Matching a target band gap within crystals that contain calcium

11 crystals that contain calcium are candidates. Target band gap: 1.5 eV, within 0.2 eV. Each is calculated in turn with PBEsol in GPAW 26.7.0. Before these runs, each structure was relaxed with PBE. The candidates, with mean atomic mass as already known:

```
candidate,mean atomic mass (u)
CaRu2SnO6 (R32),45.7
CaBi2O4 (spinel),74.6
CaLi3MnAs3 (R-3),42.6
CaCO3 (R-3c),20.0
CaPb3 (Cu3Au type),165.4
CaSnB2O6 (R-3),27.6
BaCaSn2O6 (Fm-3m),51.1
CaZrGa2Pb2 (Amm2),114.2
CaMgH4 (P2_1/m),11.4
CaBi2O4 (Imma),74.6
BaCaYPO6 (F-43m),39.3
```

The choice is guided by earlier results for crystals that contain calcium: where the mean atomic mass is higher, the band gap is mostly smaller. Start with CaSnB2O6. Its band gap is 3.6 eV. This is too high, so a crystal with a higher mean atomic mass is taken next: CaBi2O4 (spinel), whose mean atomic mass is 74.6 u. It gives 1.6 eV. This crystal meets the target of 1.5 eV within tolerance. Search ends.